**Matching the maximum zone-centre phonon frequency without LO shift of LiRh2As (Heusler) to a goal through the pressure**

Using PBEsol in GPAW 26.7.0, we look for the pressure that brings the maximum zone-centre phonon frequency without LO shift of LiRh2As (Heusler) to 482.6 cm⁻¹, with a tolerance of 2.0 cm⁻¹. The available settings are limited to 0, 3, 6 and 12 GPa.

The first run, at 6 GPa, gives 466.1 cm⁻¹. That is too low, and a single run doesn't tell us which way to go, so a second run is made at 0 GPa. It gives 446.2 cm⁻¹.

A straight line through the last two runs reaches the target at about 11.0 GPa. The nearest setting available is 12 GPa, which gives 483.9 cm⁻¹. The result falls within the tolerance, so the search is finished after three runs.

All the runs from this section are collected in the following table, in the order in which they were done.

| pressure (GPa) | max. phonon at Γ, no LO shift (cm⁻¹) |
|---|---|
| 6 | 466.1 |
| 0 | 446.2 |
| 12 | 483.9 |